**Searching crystals with the fluorite structure for a given elastic constant C11**

We look among 9 crystals with the fluorite structure for one whose elastic constant C11 is 577 GPa, to within 20 GPa. Each candidate is calculated separately with LDA in VASP 6.6.1. Earlier calculations give the formation energy for each candidate, as follows.

| candidate | formation energy (eV/atom) |
|---|---|
| ZrO2 | -3.87 |
| NiSi2 | -0.46 |
| CoSi2 | -0.62 |
| TiO2 | -3.24 |
| PdSn2 | -0.45 |
| CaCl2 | -2.61 |
| CeO2 | -3.84 |
| NiW2 | 0.78 |
| CoCu2 | 0.74 |

In earlier results for crystals with the fluorite structure, formation energy and elastic constant C11 mostly move in opposite directions: a higher formation energy, a lower elastic constant C11. That tells us where to look.

Starting with CeO2, we get an elastic constant C11 of 375 GPa.

Too low. So next a crystal with a lower formation energy: ZrO2, whose formation energy is -3.87 eV/atom. It gives 574 GPa.

That settles it. This crystal is the one looked for.